## Which of the crystals that contain tin has the wanted effective electron mass

Which of 13 crystals that contain tin comes to an effective electron mass of 0.213 mₑ, within 0.030 mₑ, is found by calculating the candidates one after another with rev-vdW-DF2 in Quantum ESPRESSO 7.5. The starting point is the minimum direct gap of each candidate, which earlier calculations have already supplied:

```
candidate  structure  minimum direct gap (eV)
Si3SnO6           R3                      1.9
MgSn3O4         P4mm                      1.8
NbSn2SbO6       Amm2                      1.3
CaSnI2F2        P4mm                      2.2
SnS             Pnma                      0.9
Sn2SeS3         P3m1                      1.0
GeSnPCl       Pmn2_1                      1.2
SrSnI2Br2        R3m                      2.2
SnPb5O8          P-1                      2.4
SrSnF4        P4/nmm                      3.7
SnPbI2Br2         Pm                      1.7
BaSnCl4         R-3m                      3.8
Sn3Se2S4        P3m1                      1.0
```

Previous results for crystals that contain tin point to a pattern. Those with a larger minimum direct gap tend to have a larger effective electron mass, and this pattern steers the search.

1. For SrSnF4, tried first, the effective electron mass is 0.687 mₑ.
2. The result is above the target. Turning to a crystal with a smaller minimum direct gap, we pick SnPb5O8 (2.4 eV) and get 1.173 mₑ.
3. The rule of thumb does not hold for SnPb5O8, whose result moved away from the target. Other things besides the minimum direct gap matter, so the search continues. To bring the value down toward the target, we take SnS, with a smaller minimum direct gap of 0.9 eV. Its result is 0.194 mₑ.

The calculation for SnS gives 0.194 mₑ, close enough to 0.213 mₑ, and the search ends after three runs.